The question is at which strain along [0001] under uniaxial stress the volume per atom of Co2NiCu2 (P3m1) reaches 11.374 Å³, within 0.009 Å³. We answer it with EAM calculations in LAMMPS. For this question, only the settings -1.5, -0.75, 0, +0.75 and +1.5 % are open to us in the runs.

At 0 %, the first calculation gives 11.421 Å³. Known from physics: stretching a crystal usually gives it more volume. With the current value too high, the search moves to -0.75 % and obtains 11.374 Å³. Since this value is within the tolerance, we stop here, after two runs.